The question is at which biaxial strain in the (0001) plane the band gap of WMoSe2S2 (P-6m2) reaches 0.682 eV, within 0.030 eV. Calculations with PBE+D3(BJ) in VASP answer it. Runs are available only at -0.75, 0, +0.75 and +1.5 %.

The first setting is 0 %. It gives 0.827 eV. The result is too high. To learn the direction, a second run is made at +0.75 %. It gives 0.771 eV. A straight line through the last two results meets the target near +1.94 %. The run at +1.5 % gives 0.622 eV. No setting meets the target of 0.682 eV. The two neighbouring settings +0.75 % and +1.5 % give results on either side of it. Both miss the tolerance. The best available setting is +1.5 %, which gives 0.622 eV. Linear interpolation puts the target near +1.20 %.